**Search among crystals of three elements for a target transverse speed of sound**

Sought is the crystal among 15 crystals of three elements with a transverse speed of sound of 4.4 km/s, within 0.1 km/s. The transverse speed of sound is calculated one candidate at a time with LDA in SIESTA.

For each candidate, the known mean atomic mass is given in the following table.

| candidate | mean atomic mass (u) |
|---|---|
| CsAlO2 (Fd-3m) | 48.0 |
| SrTiO3 (I4/mcm) | 36.7 |
| InAgSe2 (I-42d) | 95.2 |
| MgCd2F6 (P-3m1) | 40.3 |
| SiSn6O8 (F-43m) | 57.9 |
| AlGaAu (half-Heusler) | 97.9 |
| GaInAs2 (P4/mmm) | 83.6 |
| RbLiSe (P4/nmm) | 57.1 |
| In4Sb3P (P-43m) | 106.9 |
| KTaO3 (cubic perovskite) | 53.6 |
| Cd5Se4S (R3m) | 91.0 |
| Al2CoCu (Heusler) | 44.1 |
| NaCuS (P4/nmm) | 39.5 |
| BaSrH4 (P4/mmm) | 38.2 |
| Zn2PI (P3m1) | 72.2 |

Earlier results for crystals of three elements show that those with a higher mean atomic mass mostly have a lower transverse speed of sound. This is used to guide the choice of candidates. First, Al2CoCu is calculated. Its transverse speed of sound is 3.4 km/s. This is too low, so a crystal with a lower mean atomic mass is taken next: SrTiO3, with 36.7 u. It gives 4.4 km/s. This matches 4.4 km/s within the tolerance, so the search is concluded with this crystal.